# Al2SbAs (P3m1): density against share of As replaced by P

This search varies the share of As replaced by P for Al2SbAs (P3m1). The target is a density of 3.62 g/cm³, give or take 0.02 g/cm³. The calculations use MACE-MPA-0 in MACE. We can run at 0, 33.3, 66.7 and 100 %. No other settings are possible.

The search begins with a run at 100 %, which gives 3.45 g/cm³. The first run sat at the edge of the available settings. Its value came out too low. All remaining candidates lie on one side, and 33.3 % is next. It yields 3.79 g/cm³.

By a linear estimate, the target lies at about 67 %. The next run is at 66.7 %, the nearest available setting. It yields 3.62 g/cm³. The tolerance is met, so the search ends. It took three runs in total.

The following table collects every run, in order of execution.

```
share replaced (%)  density (g/cm³)
100                            3.45
33.3                           3.79
66.7                           3.62
```